Using PBEsol in VASP 6.6.1, I searched for the pressure at which the longitudinal speed of sound of Mg2Si (antifluorite) equals 7.948 km/s, within a tolerance of 0.030 km/s. Only the settings 0, 2, 4 and 6 GPa can be run, and no values in between.

A first run at 0 GPa gave a value of 7.697 km/s.

2 GPa was tried next, because the first run, made at the end of the range of settings, gave a value that was too low and left candidates on one side only. It gave 7.943 km/s.

With this result the target is met within the tolerance, after two runs.